### Finding the share of Ge replaced by Sn that gives Si7Ge (Cmm2) a target mean nearest-neighbour distance

We ask at which share of Ge replaced by Sn the mean nearest-neighbour distance of Si7Ge (Cmm2) reaches 2.3730 Å, within 0.0020 Å, and answer with PET-MAD-S 1.6 calculations in UPET 0.3.1. Runs are available at 0, 33.3, 66.7 and 100 % and at no other setting.

Our first run uses 33.3 % and returns 2.3612 Å. The first value falls below the target, and a single run leaves the direction open. A run at 66.7 % gives 2.3728 Å. With this the search reaches 2.3730 Å within the tolerance and stops.